Which of the crystals of space group Pm that contain sulfur has the wanted mean nearest-neighbour distance

Which of 9 crystals of space group Pm that contain sulfur has a mean nearest-neighbour distance of 2.43 Å, within 0.01 Å? The mean nearest-neighbour distance is calculated for one candidate at a time. The calculations use Stillinger-Weber in LAMMPS. The table lists the mean atomic mass of each candidate. These values are already known.

| candidate | mean atomic mass (u) |
|---|---|
| Zn4TeSe2S | 72.39 |
| Cd2SeS | 83.96 |
| Zn5Cd3S8 | 57.54 |
| Zn2Cd4Se3S3 | 76.12 |
| Zn3Cd2HgS6 | 67.83 |
| Zn2CdHgSe3S | 89.09 |
| Zn8Cd2TeSe4S5 | 67.58 |
| ZnCd7TeSe3S4 | 84.06 |
| Cd6TeSe3S2 | 91.92 |

For crystals of space group Pm that contain sulfur, earlier results link two properties. When the mean atomic mass is higher, the mean nearest-neighbour distance is mostly larger. The search follows this trend. The search begins with Zn3Cd2HgS6. The mean nearest-neighbour distance is 2.40 Å. The value is too low. The next crystal, Zn4TeSe2S, has a higher mean atomic mass: 72.39 u. It gives 2.43 Å. That is close enough to 2.43 Å. So this crystal is the answer. It took two runs.